## Screening crystals that contain selenium for a crystal with a given longitudinal speed of sound

Among 9 crystals that contain selenium, we look for a longitudinal speed of sound of 4.1 km/s, within 0.1 km/s, by computing one candidate at a time with Stillinger-Weber in LAMMPS.

The following table collects the volume per atom of each candidate as obtained in earlier calculations.

| candidate | structure | volume per atom (Å³) |
|---|---|---|
| Cd5HgSe4S2 | P3m1 | 26.777 |
| Zn3CdTe2Se2 | Pm | 26.764 |
| Zn5CdSe4S2 | R3 | 22.563 |
| Cd3Hg3Te3Se2S | Cm | 30.299 |
| Zn2HgSeS2 | P3m1 | 22.649 |
| ZnHg3TeSe2S | Amm2 | 27.045 |
| Zn5Te4Se | R3m | 27.195 |
| Cd8Te6SeS | Cm | 31.906 |
| Zn3Cd2Te4Se | R3m | 29.293 |

The choice of candidates follows a trend seen in earlier results for crystals that contain selenium. In these, a larger volume per atom usually comes with a lower longitudinal speed of sound. Our first calculation, for Zn2HgSeS2, gives 4.3 km/s. To bring the value down, we move to Zn3CdTe2Se2, which has a larger volume per atom (26.764 Å³). Its result is 4.3 km/s. The result lies above the target, which points to Zn5Te4Se with its larger volume per atom of 27.195 Å³. It yields 4.1 km/s. The value matches the target of 4.1 km/s within the tolerance, so this crystal ends the search after three runs.